Here we search 8 sheets that contain gallium for an in-plane Young's modulus of 77.58 N/m within 0.60 N/m. We run r2SCAN calculations in the unnamed plane-wave code, one candidate after the other. The table below lists the mean nearest-neighbour distance of each candidate, taken from earlier calculations.

```
candidate   mean nearest-neighbour distance (Å)
Ga6TeSe3S2                                 2.43
AlGaTe2                                    2.58
Ga2TeSe                                    2.50
GaTe                                       2.55
GaSe                                       2.45
Ga6Te2Se3S                                 2.45
AlGaSeS                                    2.37
GaInTe3                                    2.71
```

Earlier results for sheets that contain gallium show that those with a larger mean nearest-neighbour distance mostly have a lower in-plane Young's modulus. We use this to guide the choice.

Our first calculation is for Ga6Te2Se3S, with a result of 73.37 N/m.

Since we are below the target, we move to a smaller mean nearest-neighbour distance. The candidate is AlGaSeS (2.37 Å), and it gives 80.65 N/m.

From the last two results, a straight line suggests a mean nearest-neighbour distance of roughly 2.40 Å. Among the candidates still open, Ga6TeSe3S2 is closest with 2.43 Å. It gives 77.36 N/m.

This crystal meets the target of 77.58 N/m within the tolerance, so it is the one we were looking for. The search took three runs.